# Finding the pressure that gives Li2TiMoO6 (P4/mmm) a chosen volume per atom

The question for Li2TiMoO6 (P4/mmm) is at which pressure its volume per atom reaches 10.93 Å³, within 0.05 Å³. We answer it with PET-MAD-S 1.6 calculations in UPET 0.3.1. We cannot choose the setting freely, because runs are possible only at 0, 5, 10 and 20 GPa.

The search begins at 20 GPa, where the value is 10.31 Å³.

As pressure lowers the volume per atom, and the present value is too low, the search moves towards 5 GPa. With this setting we obtain 10.96 Å³. The result therefore meets the target of 10.93 Å³ within the tolerance, and we end the search.